This section finds the biaxial strain in the (0001) plane that gives Ge (P6_3/mmc) a volume per atom of 24.59 Å³, within 0.09 Å³. All runs used PBE as implemented in GPAW. Only 0, +1.5, +3 and +4.5 % are available as settings for the runs.

Starting at 0 %, we obtain 23.97 Å³. The current result is too low. Because stretching a crystal usually gives it more volume, the search moved to +1.5 %, which gave 24.56 Å³. This meets the target within the tolerance. The search required two runs.